For LaZnPO (P4/nmm), we look for the biaxial strain in the (100) plane that gives a density of 5.96 g/cm³, accepting a deviation of 0.01 g/cm³. The runs are done with UPET 0.3.1 at the PET-OMAD-S level. Each run must use one of the settings -1, -0.5, 0, +0.5 and +1 %. Other settings are not available.

Run 1 is made at -0.5 %. Result: 6.01 g/cm³.
Known from physics: stretching a crystal usually lowers its density. With the current value too high, the search moves to 0 % and obtains 5.96 g/cm³.
Since this value is within the tolerance, we stop here, after two runs.